Reaching a set volume per atom in WS2 (P6_3/mmc) by varying the biaxial strain in the (0001) plane

Which biaxial strain in the (0001) plane puts the volume per atom of WS2 (P6_3/mmc) at 18.42 Å³, within 0.03 Å³? Calculations with rev-vdW-DF2 in VASP 6.6.1 settle it. Runs are only available at -0.75, 0, +0.75 and +1.5 %.

A first run at -0.75 % gives 17.77 Å³.

Stretching a crystal usually gives it more volume. With the current value too low, that points to 0 %, and the run there gives 17.98 Å³.

A straight line through the last two runs reaches the target at about +1.57 %. The nearest available setting is +1.5 %, which gives 18.41 Å³.

That is within the tolerance, so the search stops here.